We are given 10 crystals of three elements and wish to find one whose maximum zone-centre phonon frequency without LO shift lies within 30.00 cm⁻¹ of 718.73 cm⁻¹. The maximum zone-centre phonon frequency without LO shift is computed for a single candidate at a time, with LDA in VASP.

The following table lists the mean nearest-neighbour distance of the candidates, as found in earlier calculations.

| candidate | mean nearest-neighbour distance (Å) |
|---|---|
| In3As2P (I-4m2) | 2.575 |
| ZnSiN2 (R3m) | 1.769 |
| GePb2C (P3m1) | 2.416 |
| NaLaO2 (R-3m) | 2.447 |
| Zn3Te2Se (I-4m2) | 2.521 |
| GaCuO2 (R-3m) | 1.862 |
| TaNbP2 (Imm2) | 2.504 |
| HfWN (P31m) | 2.113 |
| ScInN2 (P4/mmm) | 2.258 |
| CuPN2 (I-42d) | 1.745 |

Among crystals of three elements, a larger mean nearest-neighbour distance has mostly gone with a lower maximum zone-centre phonon frequency without LO shift in earlier results, and this guides which candidate to try.

The first candidate is TaNbP2, whose maximum zone-centre phonon frequency without LO shift comes out at 404.39 cm⁻¹. To bring the value up, we move to HfWN, whose mean nearest-neighbour distance of 2.113 Å is smaller. Its result is 655.66 cm⁻¹. That is too low, so we turn to a crystal with a smaller mean nearest-neighbour distance: GaCuO2, whose mean nearest-neighbour distance is 1.862 Å. It gives 733.21 cm⁻¹. This is the crystal that meets the target of 718.73 cm⁻¹, and we stop after three runs.